The pressure at which SrTi2PbO6 (P4/mmm) reaches a target band gap

This section looks at the band gap of SrTi2PbO6 (P4/mmm). We look for the pressure where it equals 1.496 eV, within 0.009 eV. All runs use revTPSS in VASP. The runs are limited to 0, 5, 10 and 20 GPa.

The first run is at 0 GPa. It gives 1.584 eV. The search started at one end of the range, and the result was too high. That leaves only the settings on one side. I chose 10 GPa for the next run. The result was 1.495 eV. That is close enough to the target of 1.496 eV. The search stops here. An interpolation between the runs puts the exact value of 1.496 eV at about 9.89 GPa.